Searching crystals of the CsCl type for a target volume per atom

We screened 10 crystals of the CsCl type for a volume per atom of 15.54 Å³, within 0.60 Å³, by calculating one candidate at a time with PBEsol+D4 in VASP.

The following table contains the mean atomic mass of all candidates, which was known in advance.

| candidate | mean atomic mass (u) |
|---|---|
| YCu | 76.23 |
| SnTe | 123.16 |
| SiO | 22.04 |
| BiS | 120.52 |
| AlRh | 64.95 |
| TlBr | 142.14 |
| TiAl | 37.42 |
| WS | 107.95 |
| TiPd | 77.14 |
| AlNi | 42.84 |

For crystals of the CsCl type, earlier results indicated that the volume per atom was mostly larger when the mean atomic mass was higher. The choice of candidates followed this trend.

The calculation for BiS, the first candidate, yielded 21.57 Å³.

Since the value exceeded the target, the next candidate was chosen with a lower mean atomic mass. The calculation for TiPd (77.14 u) yielded 15.20 Å³.

This crystal was accordingly the one sought, and no further candidates were examined after two runs.